HfTa5C6 (C2/m): search over shear strain between [010] and [001] for a target mean nearest-neighbour distance

Calculations with PBE in Quantum ESPRESSO were used to find the shear strain between [010] and [001] that brought the mean nearest-neighbour distance of HfTa5C6 (C2/m) to 2.229 Å, within 0.001 Å. Runs were possible only at 0, +0.75, +1.5 and +2.25 %.

First run at 0 %: 2.239 Å. The first run had used a setting at one end of the range, and its result was too high. Only settings on one side were left, so +0.75 % came next. It gave 2.236 Å. A linear estimate placed the target at about +2.50 %. The run was made at +2.25 % instead, as the nearest possible setting, and gave 2.229 Å. That met the target within the tolerance. The search was closed after three runs.